## On the thickness of a film with (11-20) faces required for a given mean nearest-neighbour distance of HfMoN2 (P-6m2)

This problem asks for the thickness of a film with (11-20) faces that brings the mean nearest-neighbour distance of HfMoN2 (P-6m2) to 2.0617 Å, within 0.0030 Å. Each run is an r2SCAN calculation in the unnamed code. A run may be performed at each of the settings 4.5, 5.9, 7.4 and 8.9 Å, but at no other setting.

Starting at 7.4 Å, the calculation gives 2.1013 Å. The value is too high, but the direction in which to move is not yet known. A second run is therefore made at 5.9 Å, giving 2.0630 Å. The target is thus met within the tolerance, and the search concludes after two runs.